Problem: which of the 11 crystals that contain sulfur has an effective electron mass of 0.126 mₑ, to within 0.020 mₑ? The effective electron mass is calculated with LDA in GPAW, one candidate at a time. Before these calculations, the structures were relaxed with HSE06+D3.

From earlier calculations, the band gaps of the candidates are as follows.

| candidate | structure | band gap (eV) |
|---|---|---|
| Bi2TeSeS | C2/m | 0.31 |
| Sb2S3 | Pnma | 1.23 |
| InS | R-3m | 0.63 |
| GeSeS | Pc | 1.63 |
| Bi4TeSe3S2 | Cm | 0.32 |
| SiS2 | CdI2 type | 1.33 |
| GeSeS | P2_1/c | 1.60 |
| Ga8Se5S3 | P3m1 | 0.93 |
| WS2 | R3m | 1.06 |
| H2C10SO2F4 | P-1 | 3.12 |
| HfS3 | P2_1/m | 0.87 |

For crystals that contain sulfur, earlier results show the effective electron mass is mostly larger where the band gap is larger. That points the way.

1. First, Bi2TeSeS: 0.103 mₑ.
2. The value is too low. Moving to a larger band gap, Bi4TeSe3S2 (0.32 eV) gives 0.136 mₑ.

We have found the crystal matching 0.126 mₑ, after two runs.